For AlIn4Sb5 (Imm2), the pressure is varied until the mean nearest-neighbour distance comes to 2.7311 Å within 0.0020 Å. Method: PET-OMAD-S, program: UPET 0.3.1. Only the settings 0, 0.5, 1, 1.5 and 2 GPa are available for calculation.

Run 1, at 0 GPa: 2.7576 Å. Result so far: too high. It is known that pressure usually brings the atoms closer together. Accordingly, 1 GPa was run next and gave 2.7370 Å. By a straight line through the two latest results, the target lies at about 1.29 GPa. The run at 1.5 GPa, nearest to it, gives 2.7279 Å. The search ends without a match. 1 GPa and 1.5 GPa are adjacent settings whose results bracket the target of 2.7311 Å, yet both fall outside the tolerance. 1.5 GPa comes closest, at 2.7279 Å. Linear interpolation between them gives about 1.32 GPa for the target.